**Matching a target longitudinal speed of sound among crystals of four elements**

Which of 16 crystals of four elements has a longitudinal speed of sound of 7.29 km/s, within 0.20 km/s? The longitudinal speed of sound is calculated with PBEsol in the unnamed code, one candidate at a time.

Earlier calculations already give the mean nearest-neighbour distance of each candidate:

<table>
<tr><th>candidate</th><th>structure</th><th>mean nearest-neighbour distance (Å)</th></tr>
<tr><td>TiTa2VC4</td><td>P4/mmm</td><td>2.17</td></tr>
<tr><td>GaIn2B5N8</td><td>Pm</td><td>1.61</td></tr>
<tr><td>ZnAg2SiSe4</td><td>I-4</td><td>2.39</td></tr>
<tr><td>MgZnCd2S4</td><td>P3m1</td><td>2.43</td></tr>
<tr><td>ZnTlAsSe</td><td>R3m</td><td>2.51</td></tr>
<tr><td>Ga4B2Sb3As3</td><td>P3m1</td><td>2.38</td></tr>
<tr><td>Mg4HfSiO8</td><td>F-43m</td><td>1.87</td></tr>
<tr><td>BaNaTi2O6</td><td>P4/mmm</td><td>2.12</td></tr>
<tr><td>Ba2LiRuO6</td><td>Fm-3m</td><td>2.09</td></tr>
<tr><td>Ti2NbC2N</td><td>I4mm</td><td>2.11</td></tr>
<tr><td>AlCdNO</td><td>Pmc2_1</td><td>1.92</td></tr>
<tr><td>LiIn2BiSe2</td><td>I-4m2</td><td>2.63</td></tr>
<tr><td>Ta3Mo3C5N</td><td>P2</td><td>2.19</td></tr>
<tr><td>MgCdSeS</td><td>P3m1</td><td>2.50</td></tr>
<tr><td>Ba2CdSe2F2</td><td>P-4m2</td><td>2.64</td></tr>
<tr><td>LiCoIrSi</td><td>R-3m</td><td>2.36</td></tr>
</table>

The choice is guided by a trend seen earlier for crystals of four elements: those with a larger mean nearest-neighbour distance tend to have a lower longitudinal speed of sound. The search opens with MgCdSeS, and the result is 4.28 km/s. The result is below the target. Moving to a smaller mean nearest-neighbour distance, we try Ti2NbC2N (2.11 Å), which gives 9.62 km/s. Using a linear estimate, a mean nearest-neighbour distance of about 2.28 Å should hit the target. The best match left is LiCoIrSi, with 2.36 Å, and its result is 5.95 km/s. A linear estimate from the last two results points to a mean nearest-neighbour distance of about 2.27 Å. The closest remaining candidate is Ta3Mo3C5N (2.19 Å), which gives 7.27 km/s. This crystal fits the target, and the search ends here.